The elastic constant C13 of CaMg2Sb2 (P-3m1) depends on the pressure. Target: 51.45 GPa, tolerance 1.00 GPa. Each run is a PET-OMAD-S calculation in UPET. Runs are possible at 0, 2, 4, 6 and 8 GPa only.

We begin at 6 GPa and get 43.09 GPa.

The value is below target. To find the direction, we run at 8 GPa. Result: 50.88 GPa. The target was 51.45 GPa. This result is within the tolerance, so the search stops.